At which pressure does the minimum direct gap of AlB3N4 (Imm2) reach 2.47 eV, within 0.02 eV? Calculations with PBEsol+D3(BJ) in SIESTA answer this question. The crystal structures were relaxed with PBE+D3(BJ) before these calculations. For this search, the permitted settings are 0, 1.5, 3 and 6 GPa and no others.

Starting at 0 GPa, the calculation yields 2.78 eV. Because the opening run already used the outermost setting and came out too high, the search could move in one direction only. The next run used 1.5 GPa, with the result 2.61 eV. A straight line through the last two runs reaches the target at about 2.7 GPa. The nearest available setting is 3 GPa, which gives 2.48 eV. With this, the search is complete after three runs.